### A screen of films that contain germanium for a given electron affinity

Here we have 15 films that contain germanium. We want one whose electron affinity is 4.66 eV, give or take 0.09 eV. The runs use PBEsol in GPAW 26.7.0, one candidate at a time.

Earlier calculations give the mean nearest-neighbour distance of each candidate. The table below lists them.

```
candidate	crystal structure	film	mean nearest-neighbour distance (Å)
Ge5Te3S2(010)	Cm	8.0 Å	2.578
ZnGeAs2(11-20)	R3m	4.0 Å	2.368
GeSnTe2(11-20)	C2/m	4.3 Å	2.803
Ge4Te2SeS(010)	Cm	8.0 Å	2.569
GeSe2(110)	I-42d	12.2 Å	2.326
Ge2SnSe3(010)	Cm	8.0 Å	2.612
Si4GeC(100)	Imm2	3.6 Å	2.063
Ca2GeSn(010)	Amm2	4.6 Å	2.878
Ge2PNO(010)	Cc	6.2 Å	1.913
Si2Ge3C(010)	Cm	7.2 Å	2.049
GeSnO4(010)	P2_1/c	9.8 Å	1.889
Si3Ge4C(11-20)	P3m1	3.7 Å	2.166
GeO2(100)	rutile	8.9 Å	1.863
ZrSiGe2O8(100)	Cmmm	9.3 Å	1.839
GeSnTeSe(010)	R3m	8.4 Å	2.678
```

Among films that contain germanium, a larger mean nearest-neighbour distance mostly goes with a smaller electron affinity. Earlier results show this. It guides our choice.

Our first choice is GeSnTe2(11-20). The calculated electron affinity is 3.94 eV. This is too low. So we pick a crystal with a smaller mean nearest-neighbour distance: Ge4Te2SeS(010), with 2.569 Å. It gives 4.12 eV. The straight line through the last two results reaches the target at a mean nearest-neighbour distance of about 1.867 Å, and GeO2(100) (1.863 Å) is closest among those left. It gives 6.21 eV. A linear estimate through the two most recent results gives a mean nearest-neighbour distance of about 2.387 Å. Of the candidates still available, ZnGeAs2(11-20) lies nearest at 2.368 Å, and its result is 4.38 eV. Linear estimate puts the mean nearest-neighbour distance at about 2.291 Å, so GeSe2(110) (2.326 Å) is next. It gives 4.65 eV. We have found a match. GeSe2(110) gives 4.65 eV.